Which of 15 crystals of space group R3m has an elastic constant C13 of 30.39 GPa, within 1.00 GPa? We calculate the elastic constant C13 for one candidate at a time with PET-MAD-S 1.6+D3(BJ) in UPET. From earlier calculations, the candidates have these mean nearest-neighbour distances:

\begin{tabular}{lr}
\hline
candidate & mean nearest-neighbour distance (Å) \\
\hline
ZnHgTeSe & 2.59 \\
Sn2AsP & 2.57 \\
Ga5Sb2P3 & 2.42 \\
LuAgNF & 2.30 \\
BeCdSeS & 2.23 \\
Zn4Te3Se & 2.56 \\
ZnTe & 2.63 \\
MgZn4Se2S3 & 2.36 \\
Hg4Te3Se & 2.77 \\
ScSbTeSe2 & 2.76 \\
AlGa4Sb5 & 2.64 \\
MoSeS & 2.45 \\
YInN2 & 2.19 \\
Bi2TeSeS & 2.95 \\
BiSbSe3 & 2.85 \\
\hline
\end{tabular}

In crystals of space group R3m, a larger mean nearest-neighbour distance tends to come with a lower elastic constant C13. Earlier results show this, and it steers the next pick.

Starting with Bi2TeSeS, we obtain 22.78 GPa. The result falls short of the target, so a smaller mean nearest-neighbour distance is needed. BiSbSe3 has 2.85 Å and gives 23.23 GPa. The value is too low. Next comes ScSbTeSe2, whose mean nearest-neighbour distance is smaller, at 2.76 Å. It gives 21.99 GPa. The result for ScSbTeSe2 moved away from the target, against the rule of thumb. So mean nearest-neighbour distance is not all that counts. The search goes on. Since the value is too low, the next candidate has a smaller mean nearest-neighbour distance. That is AlGa4Sb5, with 2.64 Å. Its result is 27.09 GPa. A straight line through the last two results puts the target at a mean nearest-neighbour distance of about 2.56 Å. The closest remaining candidate is Zn4Te3Se, at 2.56 Å. It gives 29.82 GPa. That matches the target of 30.39 GPa. The search ends here.